Which of 9 films with (010) faces has an electron affinity of 3.57 eV, within 0.05 eV? The electron affinity is calculated for one candidate at a time, with r2SCAN in the unnamed plane-wave code. The crystal structures had been relaxed with PBE before these calculations.

The band gap of each candidate, known from earlier calculations, is listed in the following table.

```
candidate            crystal structure                     film  band gap (eV)
TaAlN2O(010)                        Cc                    6.1 Å            1.7
TiVO4(010)                      Pmn2_1                    3.7 Å            0.4
GaIn5As6(010)                       Cm                   13.0 Å            0.8
CdHg4TeSe4(010)                   Imm2                    9.0 Å            0.8
Ag4GeCS6(010)                       Cm                    5.9 Å            1.0
GeSn(010)                       P2_1/m          8.8 Å, H-capped            0.8
K2NaAlAs2(010)                    Ibam                   15.1 Å            1.1
K6Au6Ge3Te4Se8(010)                  –  10 Å, Te at the surface            1.6
Ga3InN4(010)                        Cm                    5.0 Å            1.1
```

A trend known from earlier results for films with (010) faces was used: a larger band gap mostly goes with a smaller electron affinity. First, Ga3InN4(010) is calculated, giving an electron affinity of 4.53 eV. The last value lies above the target. Moving to a larger band gap, K6Au6Ge3Te4Se8(010) (1.6 eV) is calculated, and 3.70 eV is obtained. A straight line through the last two results puts the target at a band gap of about 1.7 eV. Of the remaining candidates, TaAlN2O(010) comes closest (1.7 eV), and it gives 3.46 eV. For the band gap, the data obtained so far and the rule guiding the search place the wanted crystal between 1.6 eV and 1.7 eV. No untried candidate is found in this range, and the search is therefore closed without a match. Across three runs, the result nearest to 3.57 eV was recorded for TaAlN2O(010), at 3.46 eV.